Target: a maximum zone-centre phonon frequency without LO shift of 279 cm⁻¹, give or take 7 cm⁻¹. Candidates: 8 elemental crystals. Method: AM05 in SIESTA 5.4.2, one crystal per run. The table lists the volume per atom of every candidate, taken from earlier calculations.

| candidate | volume per atom (Å³) |
|---|---|
| Si (diamond) | 20.2 |
| Cu (P6_3/mmc) | 11.2 |
| Tl (hcp) | 29.6 |
| Lu (hcp) | 27.6 |
| Te (P3_221) | 33.3 |
| Ge (P6_3/mmc) | 23.5 |
| Rh (P6_3/mmc) | 13.5 |
| Y (hcp) | 31.6 |

Earlier results for elemental crystals show that those with a larger volume per atom mostly have a lower maximum zone-centre phonon frequency without LO shift. That guides the choice here.

The first crystal calculated is Rh. Result: 255 cm⁻¹. The value falls short. A smaller volume per atom should help, so Cu, at 11.2 Å³. It gives 282 cm⁻¹. So this is the crystal we were looking for.